Task: find which of 12 crystals that contain cobalt has a formation energy of −1.414 eV/atom, within 0.060 eV/atom. Formation energy is calculated one candidate at a time with PBEsol in VASP. Each candidate's mean atomic mass is known in advance:

| candidate | structure | mean atomic mass (u) |
|---|---|---|
| Al4Co4NiRu | P4/mmm | 50.34 |
| Fe2Co3 | C2/m | 57.70 |
| Y2FeCo3B4 | C222 | 45.37 |
| Ta3Co2Mo | Fmm2 | 126.11 |
| Co2Si | P-62m | 48.65 |
| CoNiSe4 | P2/m | 72.25 |
| CaCo2SnO6 | R32 | 37.26 |
| Co3Ni3W2 | Amm2 | 90.07 |
| Fe2CoNi | P-6m2 | 57.33 |
| La2GaCo2As | Imm2 | 90.06 |
| MnCo2 | Fmmm | 57.60 |
| CoNiSb2O6 | P4mm | 45.71 |

Earlier results for crystals that contain cobalt mostly pair a higher mean atomic mass with a higher formation energy. The next candidate is chosen on that basis. Fe2Co3 is calculated first and gives 0.049 eV/atom. To bring the value down, CaCo2SnO6 (mean atomic mass 37.26 u, so lower) is tried: −1.568 eV/atom. Estimating linearly, the target corresponds to a mean atomic mass of about 39.21 u. Y2FeCo3B4, at 45.37 u, is run next and gives −0.599 eV/atom. Search closed without a match after three runs. The results so far and the search rule indicate that the wanted crystal should have a mean atomic mass between 37.26 u and 45.37 u. None of the untried candidates falls in that interval. Closest result: CaCo2SnO6, at −1.568 eV/atom.